Matching a wanted band gap across crystals of 5 elements

The task: find one of 14 crystals of 5 elements whose band gap is 0.7 eV, within 0.1 eV. We calculate candidates one by one with PW91 in SIESTA.

For each candidate, earlier calculations provide the formation energy. We list these values below.

| candidate | structure | formation energy (eV/atom) |
|---|---|---|
| Ba4ZrHfPb2O12 | I4/mmm | −2.68 |
| NaLiTaNbO6 | R3 | −2.77 |
| MgGa3InCdO8 | R3m | −1.93 |
| Co2Ni4PtIrSi8 | Cm | −0.53 |
| BaMoAsPO8 | Cm | −2.00 |
| Cs2HgPdICl5 | I4mm | −1.32 |
| Cs2HgPdI5Cl | Fmm2 | −1.11 |
| BaSrHfTiO6 | F-43m | −3.39 |
| Pd2PtIrSi2Ge2 | Pm | −0.47 |
| ZnCu2SnSe2S2 | C2 | −0.43 |
| SrCaScVO6 | I-4 | −3.14 |
| CsKY2Cd2N4 | I-42m | −0.58 |
| ZrSi3GeSnN8 | Pm | −0.70 |
| KScHfSnO6 | Pm | −2.70 |

Among crystals of 5 elements, a higher formation energy mostly goes with a smaller band gap, as earlier results show. This guides our next pick.

We start with KScHfSnO6. The result is 2.4 eV. The result lies above the target. The next candidate needs a higher formation energy. We take Cs2HgPdICl5 (−1.32 eV/atom) and get 1.0 eV. A straight line through the last two results puts the target at a formation energy of about −1.02 eV/atom. Cs2HgPdI5Cl comes nearest among those left, with −1.11 eV/atom. It gives 0.7 eV. So this crystal is the one we want. The search ends.